The question here is at which pressure the lattice parameter c of NiPt2IrSi4 (Pm) reaches 5.9532 Å, within 0.0070 Å. We answer it with PBE calculations in VASP. Keep in mind that calculations can be run only at 0, 4, 8 and 16 GPa, so the answer has to be one of these settings.

The first run, at 16 GPa, gives 5.8633 Å. The result so far is too low, and pressure usually shortens the lattice parameters. On that basis the search continues with 4 GPa, which returns 5.9573 Å.

That is close enough to the target of 5.9532 Å, and the search stops after two runs. For reference, interpolating between runs gives about 4.52 GPa as the setting for exactly 5.9532 Å.